## Choosing the biaxial strain in the (010) plane that gives Fe5Co3B4 (Cm) its target maximum atomic spin moment

Problem: at which biaxial strain in the (010) plane does the maximum atomic spin moment of Fe5Co3B4 (Cm) reach 1.677 μB, to within 0.005 μB? This is answered by calculations with LDA in Quantum ESPRESSO. Calculations can only be run at the following settings: -2.4, -1.6, -0.8 and 0 %.

The first run, at 0 %, gives 1.743 μB.

The first run, at the outermost setting, gave a value that is too high. With that, the search can only move in one direction. Next comes −1.6 %, with a result of 1.674 μB.

This falls within the tolerance, which ends the search.

By interpolation, the setting for exactly 1.677 μB is about −1.530 %.